Goal: find the thickness of a film with (100) faces that gives SiO2 (rutile) an electron affinity of 3.927 eV, to within 0.010 eV. Method: PBE in VASP 6.6.1. Only 6.3, 10.6, 14.8 and 19 Å can be used as settings.

Starting at 10.6 Å gives 4.030 eV.

The result lies above the target. To see which way to move, we run at 14.8 Å. The value there is 3.973 eV.

The last step went the right way, but not far enough. So we go further, to 19 Å. This gives 3.925 eV.

This meets the target of 3.927 eV. The search took three runs.

Table of runs, in the order made:

| thickness (Å) | electron affinity (eV) |
|---|---|
| 10.6 | 4.030 |
| 14.8 | 3.973 |
| 19 | 3.925 |